Which of these 11 crystals of space group P3m1 that contain nitrogen has an effective electron mass of 0.138 mₑ, within 0.008 mₑ? To answer that, the candidates were calculated one at a time with PBEsol in VASP.

We already have the minimum direct gap of each candidate from previous calculations. They are:

| candidate | minimum direct gap (eV) |
|---|---|
| Sc3GaIn4N8 | 0.85 |
| ScAl3In2N6 | 0.75 |
| YGaIn2N4 | 0.43 |
| Ga3In2BN6 | 0.65 |
| TiZnN2 | 1.36 |
| ScGa3In2N6 | 0.67 |
| YAl2InN4 | 1.31 |
| ScGa4BN6 | 2.24 |
| YAlGa2N4 | 2.04 |
| ZnSiN2 | 0.72 |
| Y2AlGa3N6 | 1.40 |

The choice is guided by earlier results for crystals of space group P3m1 that contain nitrogen: in those, a larger minimum direct gap mostly came with a larger effective electron mass. The first candidate is Y2AlGa3N6, and its effective electron mass comes out at 0.341 mₑ. The result is above the target. I therefore moved to a crystal with a smaller minimum direct gap, namely YAl2InN4 (1.31 eV), which gives 0.214 mₑ. This is more than the target, which points toward a smaller minimum direct gap. Sc3GaIn4N8, with 0.85 eV, gives 0.176 mₑ. The value is too high. Going to a smaller minimum direct gap leads to ScAl3In2N6 at 0.75 eV, which gives 0.217 mₑ. The rule of thumb did not hold for ScAl3In2N6, whose value moved away from the target. The minimum direct gap is only part of the picture, and the search goes on. As the result is above the target, Ga3In2BN6 was chosen next for its smaller minimum direct gap (0.65 eV). This gives 0.135 mₑ. That is close enough to 0.138 mₑ, so the search stops with this crystal.